I want to know at which strain along [0001] under uniaxial stress the volume per atom of NbMoCN (P3m1) reaches 10.22 Å³, within 0.01 Å³. I answer this with PBEsol calculations in Quantum ESPRESSO. The available runs cover 0, +0.5, +1 and +1.5 % and nothing in between.

The run at +0.5 % comes out at 10.25 Å³. With the value too high, I used what is known from physics: stretching a crystal usually gives it more volume. That pointed me to 0 %, and the run gave 10.22 Å³. That is close enough, so no further runs were needed.